# Searching films with (100) faces for a given ionisation energy

Problem: from 8 films with (100) faces, find a crystal with an ionisation energy of 4.485 eV (tolerance 0.100 eV). The ionisation energy is computed with PBEsol in VASP for one candidate at a time.

The table below gives the band gap of every candidate, taken from earlier calculations.

```
candidate      crystal structure                    film  band gap (eV)
Al2GaN3(100)              Cmc2_1                   9.4 Å           2.65
ZrO2(100)                 Pca2_1                  13.1 Å           3.57
MgGeN2(100)               Pna2_1                   8.3 Å           1.37
BaIF(100)                 P4/nmm                   4.6 Å           4.16
Mg3H2Cl4(100)                  –  7 Å, Cl at the surface           4.40
NaN3(100)                   C2/m                  17.7 Å           4.05
CsCuO(100)                  Cmcm                   5.9 Å           0.76
Pb3TeSeS(100)               I4mm                   4.4 Å           1.32
```

The choice is guided by a trend seen in earlier results for films with (100) faces: where the band gap is larger, the ionisation energy is mostly higher.

The calculation for MgGeN2(100), the first candidate, gives an ionisation energy of 4.905 eV. A candidate with a smaller band gap should bring the value down. The next one is CsCuO(100), whose band gap is 0.76 eV, and it gives 1.958 eV. Joining the last two results by a straight line gives a band gap of about 1.28 eV for the target. Among those left, Pb3TeSeS(100) is closest, at 1.32 eV, and it gives 4.874 eV. Taken together, the results so far and the rule that guided the search place the wanted crystal at a band gap between 0.76 eV and 1.32 eV. None of the untried candidates falls in that range, so the search ends without a match. The closest result was that of Pb3TeSeS(100), at 4.874 eV.